For AuBi3 (P4/mmm), the aim is a mean nearest-neighbour distance of 2.851 Å, within 0.002 Å. The pressure is varied, and each setting is calculated with PBEsol in GPAW 26.7.0. Runs can be carried out at 0, 1, 2, 3 and 4 GPa, and at no other setting.

The initial run is made at 0 GPa and gives 2.860 Å. Because pressure usually brings the atoms closer together, the search can respond to a value that is too high in a definite way. It continues with 1 GPa. That run gives 2.851 Å. With this value the target is reached within the tolerance. The search is complete.